Using SevenNet 0.13.0 with SevenNet-l3i5, we search for the biaxial strain in the (11-20) plane giving Zn2In2CdO6 (R3m) a volume per atom of 13.941 Å³, within 0.020 Å³. We can run at -1.6, -0.8, 0, +0.8 and +1.6 % only.

Starting at +0.8 %, the calculation yields 14.135 Å³. It is known that stretching a crystal usually gives it more volume. As the current value is too high, the search moves to 0 % and obtains 14.031 Å³. From a straight line through the two latest results, the target should lie near -0.69 %. The closest setting, -0.8 %, gives 13.932 Å³. Since this falls within the tolerance, no further run is needed.

Below is every run from this study, in chronological order.

```
strain (%)  volume per atom (Å³)
0.8                       14.135
0                         14.031
-0.8                      13.932
```